## Adjusting the biaxial strain in the (001) plane to give ScAs (rock salt) a chosen volume per atom

For ScAs (rock salt), the task is to find the biaxial strain in the (001) plane at which the volume per atom comes to 20.971 Å³, give or take 0.070 Å³. The runs were done with PBE in GPAW 26.7.0. One thing to be aware of is that the setting cannot be varied freely. Runs are possible at -2, -1, 0, +1 and +2 % and at no other values.

Starting at 0 %, the value is 20.581 Å³.

The current result is too low, and stretching a crystal usually gives it more volume. Putting those two together, the next setting to try was +1 %. It gave 20.925 Å³. That is close enough to 20.971 Å³, so no further runs were needed.